Target: a mean nearest-neighbour distance of 2.357 Å for Ni3PtSi2Ge2 (Pm), within 0.001 Å. Calculations with PBE in SIESTA search over pressure. Only the settings 0, 1.5, 3 and 6 GPa are available for runs.

The search starts at 0 GPa and gets 2.364 Å.

Because pressure usually brings the atoms closer together, a value that is too high points to 3 GPa. That setting gives 2.352 Å.

A linear estimate from the last two runs puts the target near 1.7 GPa. The closest setting, 1.5 GPa, yields 2.357 Å.

This is within tolerance of the target, 2.357 Å, and the search ends after three runs.